### Target minimum direct gap of Li2O (antifluorite): search over the biaxial strain in the (111) plane

The minimum direct gap of Li2O (antifluorite) is to be brought to 5.361 eV, within 0.020 eV, by choosing the biaxial strain in the (111) plane. Calculations use PBE in ABINIT 10.8.3. Only the settings -1.6, -0.8, 0, +0.8 and +1.6 % are available for calculation.

Run 1 is at 0 % and gives 5.222 eV.

This is below the target. Since one run gives no direction, a second is made at -1.6 %. The result is 5.357 eV.

The target is met within the tolerance. The search ends with this run.